I was looking for one among 13 films with (11-20) faces with an ionisation energy of 4.1 eV, to within 0.1 eV. Each candidate was calculated in turn in VASP 6.6.1 using HSE06. Before these runs, the structures had already been relaxed with r2SCAN.

For each candidate, the band gap from earlier calculations is shown in the table.

```
candidate	crystal structure	film	band gap (eV)
Al4Sb3As(11-20)	R3m	4.3 Å	2.26
ZnCdO2(11-20)	R3m	6.9 Å	2.20
GaInAs2(11-20)	R3m	4.2 Å	2.32
Pb2TeS(11-20)	R-3m	8.7 Å	1.71
SrAlSnH(11-20)	P3m1	6.7 Å	0.44
RbSrCO3F(11-20)	P-6m2	7.9 Å	4.97
Zn4HgTe5(11-20)	R3m	8.7 Å	2.16
CdSiSbN(11-20)	P3m1	7.8 Å	1.78
ZnGeN2(11-20)	R3m	8.0 Å	1.42
SrCuSb(11-20)	P6_3/mmc	6.7 Å	0.98
Al3Ga2As5(11-20)	R3m	6.0 Å	0.94
Mg2TeSe(11-20)	–	8 Å, Te at the surface	3.56
Al3GaBiAs3(11-20)	R3m	6.2 Å	0.58
```

In earlier results for films with (11-20) faces, the ionisation energy was mostly higher when the band gap was larger, which I used to pick the next candidate.

1. First I calculated Pb2TeS(11-20). Its ionisation energy was 5.0 eV.
2. Since the value was too high, I went for SrAlSnH(11-20), with a smaller band gap of 0.44 eV. It came out at 4.1 eV.

Since that was close enough to 4.1 eV, this crystal was the one sought.